This search looks for the strain along [001] under uniaxial stress that brings the volume per atom of FeMo2 (Fmmm) to 14.37 Å³. A deviation of up to 0.01 Å³ is accepted. All runs use PET-OMat-S in UPET 0.3.1. Runs were possible only at the settings 0, +1, +2 and +3 %.

At +1 %, the calculation yields 14.44 Å³. The result so far is too high. It is known that stretching a crystal usually gives it more volume. The next run therefore uses 0 %. It gives 14.37 Å³. The result is within the tolerance. No further runs are needed.